## Which of the crystals that contain niobium has the wanted formation energy

Task: among 12 crystals that contain niobium, identify one whose formation energy is -1.38 eV/atom to within 0.09 eV/atom. The formation energy is obtained with PBEsol calculations in Quantum ESPRESSO, one crystal at a time.

Known values of mean atomic mass for the candidates:

| candidate | structure | mean atomic mass (u) |
|---|---|---|
| NbSi2 | P6_422 | 49.7 |
| Nb2NO | R-3m | 54.0 |
| Na2TaNbO6 | Amm2 | 41.6 |
| Ba2NbBiO6 | Pmm2 | 67.3 |
| NbCu | R-3m | 78.2 |
| Ta2NbCN2 | P3m1 | 82.5 |
| Nb2CN | P4/nmm | 53.0 |
| Cs2TaNbO6 | Fm-3m | 63.6 |
| Li2TaNbO6 | R-3 | 38.4 |
| TaNbAl2O8 | Pnc2 | 38.0 |
| Nb4VC2N3 | P-6m2 | 48.9 |
| CaNb2O6 | R3 | 35.8 |

Earlier results for crystals that contain niobium show that those with a higher mean atomic mass mostly have a higher formation energy. This guides the choice.

The calculation for Ta2NbCN2, taken first, gives -1.02 eV/atom.

Too high, so NbCu is tried next, with its lower mean atomic mass of 78.2 u. Result: 0.25 eV/atom.

For NbCu the value moved the wrong way, so the mean atomic mass is clearly not the only factor. The search carries on. Since the value exceeds the target, we choose a lower mean atomic mass: Nb2NO (54.0 u), which gives -1.41 eV/atom.

That matches the target within the tolerance, and the search is complete after three runs.